Calculations with PBEsol in Quantum ESPRESSO 7.5 are used to determine the biaxial strain in the (001) plane at which ZrTiNb4N6 (C2) has a mean nearest-neighbour distance of 2.138 Å, within 0.001 Å. Because the runs were restricted to -0.8, 0, +0.8 and +1.6 %, intermediate settings are not considered here.

Starting at 0 %, the calculation returns 2.144 Å.

Given that stretching a crystal usually moves its atoms apart, and that the present value is too high, the setting −0.8 % follows. Its result is 2.138 Å.

Since the target of 2.138 Å is met within the tolerance, the search stops here.